## Screening crystals of space group R-3m for a target mean nearest-neighbour distance

Which of these 12 crystals of space group R-3m has a mean nearest-neighbour distance of 2.989 Å, within 0.040 Å? The mean nearest-neighbour distance is calculated with SCAN in GPAW, one candidate at a time. The mean atomic mass is already known for every candidate and is listed below.

| candidate | mean atomic mass (u) |
|---|---|
| BaHgO2 | 92.5 |
| GaTlTe2 | 132.3 |
| Zr3SiO8 | 35.8 |
| LiNiO2 | 24.4 |
| RhRu | 102.0 |
| RbKSn2O3 | 58.6 |
| CuPt | 129.3 |
| LiScS2 | 29.0 |
| NaSbN2 | 43.2 |
| LiNbN2 | 32.0 |
| GaInTe2 | 109.9 |
| Rb2Sn2O3 | 65.2 |

For crystals of space group R-3m, earlier results point to a rule: a higher mean atomic mass usually means a larger mean nearest-neighbour distance. That guides the choice of candidates.

The search begins with CuPt, at 2.630 Å.

Too low. We move to a higher mean atomic mass and try GaTlTe2 (132.3 u), which gives 2.972 Å.

That fits, so the search stops with this crystal.